## The strain along [0001] under uniaxial stress needed for a given mean nearest-neighbour distance of TlIr2Pb2 (P-3m1)

Here I looked for the strain along [0001] under uniaxial stress that gives TlIr2Pb2 (P-3m1) a mean nearest-neighbour distance of 2.8436 Å, allowing a deviation of 0.0030 Å. All runs used PBEsol in VASP 6.6.1. Keep in mind that we can only run the calculations at -1.2, 0, +1.2 and +2.4 %, so the answer has to be one of those settings.

At 0 %, the starting point, the result is 2.8048 Å.

The current result is too low, and stretching a crystal usually moves its atoms apart. Putting those two together, the next setting to try was +1.2 %. It gave 2.8261 Å.

A linear estimate from the last two runs suggests +2.2 %. I ran the nearest available setting, +2.4 %, and got 2.8426 Å.

Since this is within the tolerance, the search is finished, with three runs in total.

The table below collects all of these runs, in the sequence in which they were carried out.

```
strain (%),mean nearest-neighbour distance (Å)
0,2.8048
1.2,2.8261
2.4,2.8426
```